For Mg2Ti3O8 (P6_3mc), the strain along [0001] under uniaxial stress is changed until the transverse strain is 0.287 %, within 0.030 %. All runs are done with rigid-ion Morse in LAMMPS 22 Jul 2025. Only the values -1.5, -0.75, +0.75 and +1.5 % can be sampled in the calculations.

At −0.75 %, the first run gives 0.150 %. The value is too low at this point. We moved to −1.5 %, since a crystal that is stretched in one direction usually shrinks across it. The new value is 0.302 %.

This is within the tolerance of the target. The search ends here. By interpolation, the value would be exactly 0.287 % at about −1.426 %.